Question: at which strain along [010] under uniaxial stress does the band gap of SbSI (Pnma) reach 1.524 eV, within 0.003 eV? Calculations with rev-vdW-DF2 in CP2K 2026.2 are used to answer it. The settings at which a run can be performed are -1.2, 0, +1.2 and +2.4 %, and no intermediate values are available.

Starting point: 0 %, with a result of 1.515 eV. Too low. A second run at -1.2 % is needed to see which way the value moves. It gives 1.522 eV. The value is within the tolerance. The search ends.